The question is at what biaxial strain in the (001) plane the volume per atom of WMo (CsCl type) equals 16.281 Å³, give or take 0.030 Å³. Each run is an EAM calculation in LAMMPS. Keep in mind that runs are restricted to -1, 0, +1 and +2 %.

The search begins at 0 %, with a result of 15.899 Å³. The value so far is too low. Since stretching a crystal usually gives it more volume, the next setting to try is +2 %. It gives 16.280 Å³. Good enough. The search is finished.